The minimum direct gap of Rb5ICl4 (P4/mmm) depends on the pressure. The aim is a value of 5.24 eV, within 0.01 eV. The runs use r2SCANh in VASP 6.6.1. A prior relaxation with PBE provided the structures for these calculations. Calculations are available only at 0, 0.5, 1 and 1.5 GPa.

Run 1 is at 1.5 GPa and gives 5.31 eV.
The first run used an extreme setting. Its value was too high. Only settings on one side remain. The next run uses 0.5 GPa. It gives 5.14 eV.
The last two runs define a straight line. It meets the target at about 1.09 GPa. The next run is at 1 GPa, the nearest available setting, and gives 5.24 eV.
The tolerance is met. The search took three runs in total.